At what biaxial strain in the (010) plane does the strain normal to the plane of Zn3PbTe2Se2 (Cm) come to -1.6 % (within 0.2 %)? To find out, we ran PBEsol calculations in GPAW 26.7.0. Only a fixed set of settings is available for runs, namely -2.4, -1.2, +1.2 and +2.4 %.

The first result, at +1.2 %, is -0.9 %. We know that a crystal that is stretched in a plane usually gets thinner across it. With the current value too high, that points toward +2.4 %, which comes out at -1.7 %. With that, the result is inside the tolerance and no further runs are needed.